Searching films with (11-20) faces for a chosen surface energy

Using PBE in the unnamed code, we calculate the surface energy of 15 films with (11-20) faces one at a time until one reaches 0.33 J/m², within 0.04 J/m².

Earlier calculations give the mean nearest-neighbour distance of each candidate, as listed in the following table.

| candidate | crystal structure | film | mean nearest-neighbour distance (Å) |
|---|---|---|---|
| SrCeO3(11-20) | P3m1 | 5.8 Å | 2.223 |
| NaFeO2(11-20) | R-3m | 7.6 Å | 1.994 |
| Al2Ga2SbAs3(11-20) | R3m | 6.2 Å | 2.497 |
| Li2TaSbO6(11-20) | R-3 | 7.8 Å | 1.925 |
| Zn2Hg2TeSe2S(11-20) | R3m | 6.4 Å | 2.477 |
| Cd4SeS3(11-20) | P3m1 | 4.2 Å | 2.494 |
| GaAlSb2(11-20) | R3m | 6.6 Å | 2.685 |
| LiTaO3(11-20) | R3c | 5.2 Å | 1.870 |
| NbN(11-20) | WC type | 7.4 Å | 2.149 |
| In2CO(11-20) | R3m | 5.5 Å | 2.140 |
| AlInSbAs(11-20) | P3m1 | 8.6 Å | 2.564 |
| In2PN(11-20) | P3m1 | 9.7 Å | 2.247 |
| Al4CoAg(11-20) | R-3m | 8.3 Å | 2.415 |
| Ga2BiSb(11-20) | R3m | 4.5 Å | 2.682 |
| Zn3CdSe2S2(11-20) | P3m1 | 4.0 Å | 2.345 |

Among films with (11-20) faces, a larger mean nearest-neighbour distance has mostly gone together with a lower surface energy in earlier results, and the search makes use of this.

The search starts with Al2Ga2SbAs3(11-20), whose surface energy is found to be 0.59 J/m². This is too high, so a crystal with a larger mean nearest-neighbour distance is chosen next: Ga2BiSb(11-20), with a mean nearest-neighbour distance of 2.682 Å. It gives 0.30 J/m². The search thus ends with this crystal, which matches the target of 0.33 J/m² within the tolerance. In total it took two runs.